Which of 9 crystals of space group P-43m that contain sulfur has a formation energy of -0.898 eV/atom, within 0.040 eV/atom? We calculate the formation energy for one candidate at a time. Each run uses r2SCAN in GPAW.

Earlier calculations give the volume per atom of every candidate. These values are listed below.

| candidate | volume per atom (Å³) |
|---|---|
| Cu3BiS4 | 20.381 |
| Na3AsS4 | 40.047 |
| NbCu3S4 | 20.781 |
| VCu3S4 | 19.637 |
| TaCu3S4 | 20.908 |
| Zr3HfS8 | 20.581 |
| Na3TaS4 | 40.948 |
| Cu3SbS4 | 21.899 |
| Na3NbS4 | 40.900 |

Earlier results for crystals of space group P-43m that contain sulfur show a trend. Those with a larger volume per atom mostly have a lower formation energy. We use this to choose the next candidate. We begin with VCu3S4, which gives -0.733 eV/atom. We are above the target. Next is Cu3SbS4, with a larger volume per atom of 21.899 Å³. Its result is -0.327 eV/atom. With Cu3SbS4, the result moved in the wrong direction. The rule of thumb failed here. Other factors besides the volume per atom must matter. The search goes on. We are above the target. Next is Na3NbS4, with a larger volume per atom of 40.900 Å³. Its result is -1.281 eV/atom. Too low. We move to a smaller volume per atom and choose Na3AsS4 (40.047 Å³). The result is -0.893 eV/atom. The value agrees with -0.898 eV/atom within the tolerance. So this crystal is the one we wanted.